Among 13 crystals that contain manganese, we look for one with a volume per atom of 12.90 Å³, within 0.50 Å³, calculating each candidate separately with PBE in VASP 6.6.1. The known values of the mean atomic mass for all candidates are as follows.

| candidate | structure | mean atomic mass (u) |
|---|---|---|
| MnPdPtRu | Pmmm | 114.38 |
| Pr5Mn19B2C4 | P6/mmm | 60.60 |
| Mn3Cr3P2 | C2 | 47.84 |
| DyMn6Al6 | Immm | 50.31 |
| VMnCu3Sb4 | P6_3/mmc | 87.06 |
| Ba2MnReSb4 | I-4m2 | 125.36 |
| Mn6PdIr | P-6m2 | 78.53 |
| MnAlRu6 | P4/mmm | 86.04 |
| Mn2CoCuSn2 | P-6m2 | 78.30 |
| MnZnTe2 | C2/m | 93.88 |
| Sc3Mn2Pd4Pb6 | Immm | 127.57 |
| Mn2Al10Ga2Tc | Cm | 41.08 |
| TmMnCu12 | Fm-3c | 70.46 |

Within crystals that contain manganese, those with a higher mean atomic mass have mostly shown a larger volume per atom in earlier results, and this guides the search.

First in line is VMnCu3Sb4, with a calculated value of 18.30 Å³. The result lies above the target. The next candidate therefore has a lower mean atomic mass: Pr5Mn19B2C4, at 60.60 u, which gives 13.15 Å³. This crystal is the one that was looked for, and the search ends here.